The aim is to find the strain along [0001] under uniaxial stress at which NiSb (NiAs type) has a volume per atom of 16.782 Å³, within 0.010 Å³. Method: PBEsol in VASP. The available settings are -2, -1, 0, +1 and +2 %, and no others can be run.

First run: 0 %, result 16.841 Å³. The value so far is too high. Since stretching a crystal usually gives it more volume, the next setting is −2 %. It gives 16.718 Å³. A linear estimate from the last two runs puts the target near −1.0 %. The closest setting, −1 %, gives 16.780 Å³. That result is close enough to 16.782 Å³. The search stops after three runs.